For InP (zinc blende), the bulk modulus depends on the pressure. The aim is to find the setting that gives 85 GPa within a tolerance of 1 GPa, and PBEsol calculations in Quantum ESPRESSO are used for this. It is assumed that runs are possible at 0, 2, 4 and 6 GPa and at no other settings.

At 0 GPa, the calculation yields 67 GPa. The value from the first run, made at a limiting setting, is too low. The search is thus confined to one side, and 2 GPa is tried next, giving 76 GPa.

A straight line through the last two runs reaches the target at about 4.0 GPa. The nearest available setting is 4 GPa, which gives 85 GPa. This is within the tolerance, and the search is ended.

A summary of all runs is given in the following table, arranged in the order in which they were made.

| pressure (GPa) | bulk modulus (GPa) |
|---|---|
| 0 | 67 |
| 2 | 76 |
| 4 | 85 |